The minimum direct gap of MgF2 (rutile) is to be brought to 11.19 eV, with a tolerance of 0.02 eV, by varying the biaxial strain in the (110) plane. All values are obtained from G0W0@PBEsol calculations in VASP. The calculations were performed on structures previously relaxed with r2SCAN. It is assumed that runs are possible at 0, +1, +2 and +3 % and at no other settings.

At 0 %, the calculation yields 11.39 eV. The first run was made at the extreme setting, and the value obtained is too high. Only settings on one side remain, so +1 % is taken next. It gives 11.28 eV.

If the last two points are joined by a straight line, the target is met at roughly +1.8 %. At +2 %, the nearest setting that can be used, the result is 11.18 eV. Since this lies within the tolerance, no further run is needed.